## Strain along [11-20] under uniaxial stress needed for a given volume per atom in CrCdSe2 (R3m)

Target: a volume per atom of 25.650 Å³ ± 0.008 Å³ for CrCdSe2 (R3m). Setting varied: strain along [11-20] under uniaxial stress. Method: PBEsol, run in VASP. The accessible settings are limited to -2, -1, 0, +1 and +2 %.

At 0 % the first run gives 25.613 Å³. +2 % is chosen next, because the value is too low and stretching a crystal usually gives it more volume. It gives 25.675 Å³. A straight line through the last two runs reaches the target at about +1.2 %. The nearest available setting is +1 %, which gives 25.647 Å³. The target 25.650 Å³ is met within the tolerance, and the search ends.